## Electron affinity of films that contain indium: selection of a candidate

The aim is to find which of 10 films that contain indium has an electron affinity of 4.986 eV, within 0.030 eV. The electron affinity is calculated for one candidate at a time with PBEsol in GPAW. Values of the band gap from earlier calculations are available for the candidates and are summarised below.

| candidate | crystal structure | film | band gap (eV) |
|---|---|---|---|
| Ga4InAs5(100) | I-4 | 13.7 Å | 0.720 |
| Al2In3SbAs4(010) | Cm | 4.3 Å | 1.533 |
| In3As2N(100) | Imm2 | 6.0 Å | 0.644 |
| InN(110) | zinc blende | 10.6 Å | 0.431 |
| AlInP2(110) | I-42d | 8.0 Å | 1.393 |
| AlInB2Sb4(010) | Cm | 8.1 Å | 0.325 |
| Sr2InPO6(110) | Fm-3m | 10.9 Å | 0.282 |
| In4AsPN2(100) | – | 8 Å, As at the surface | 0.898 |
| GaInAs2(11-20) | R3m | 10.4 Å | 0.737 |
| Al3In2As5(100) | Imm2 | 6.2 Å | 0.352 |

Among films that contain indium, a larger band gap has mostly gone together with a smaller electron affinity in earlier results, and the choice was made accordingly.

Starting with Ga4InAs5(100), the calculated electron affinity is 4.248 eV.

The result is too low, so a crystal with a smaller band gap is chosen next: Sr2InPO6(110), with 0.282 eV. It gives 4.982 eV.

With this result the search is complete: this crystal is the one required.